To find the thickness of a film with (11-20) faces at which InAgO2 (R-3m) had a mean nearest-neighbour distance of 2.0938 Å, within 0.0020 Å, a series of PET-OMat-S calculations was run in UPET 0.3.1. The calculations were restricted to the settings 4.9, 6.6, 8.2 and 9.9 Å, and no other values were accessible.

The first run, at 4.9 Å, gave 2.0671 Å.

At the outermost setting the value was too low. This left the settings on one side only, and of these 6.6 Å was taken next. It gave 2.0864 Å.

The last step had gone the right way but not far enough, so the next run was made further on, at 8.2 Å. It gave 2.0938 Å.

This was within the tolerance, and the search ended there.